# Selecting among crystals of three elements by extinction coefficient at 193 nm

We look among 9 crystals of three elements for one with an extinction coefficient at 193 nm of 2.020, to within 0.050. Each candidate is calculated separately with r2SCAN+rVV10 in VASP.

Earlier calculations give the following values of band gap for the candidates:

| candidate | structure | band gap (eV) |
|---|---|---|
| Ge3SnO6 | R3 | 3.2 |
| NaCdF3 | cubic perovskite | 3.2 |
| AgAuS2 | C2/m | 0.0 |
| BiFeO3 | P4mm | 1.6 |
| Lu3ScSb4 | Pm-3m | 0.0 |
| SiC2N4 | Pn-3m | 4.8 |
| Mn3MoO6 | R-3 | 0.3 |
| SnPb5O8 | P-1 | 2.8 |
| Cd3HgS4 | Pm-3m | 0.0 |

Earlier results for crystals of three elements show that those with a larger band gap mostly have a lower extinction coefficient at 193 nm. We use this to guide the choice of the next candidate. The calculation for BiFeO3, our first candidate, returns 1.653. To bring the value up toward the target, we try a smaller band gap. Mn3MoO6, at 0.3 eV, gives 1.153. With Mn3MoO6, the value moved further from the target, which the rule of thumb did not predict. Band gap alone is not enough, so we keep searching. Since the value is too low, the next choice is AgAuS2, whose band gap of 0.0 eV is smaller. It yields 2.051. That result is within the tolerance, so this crystal is the one sought.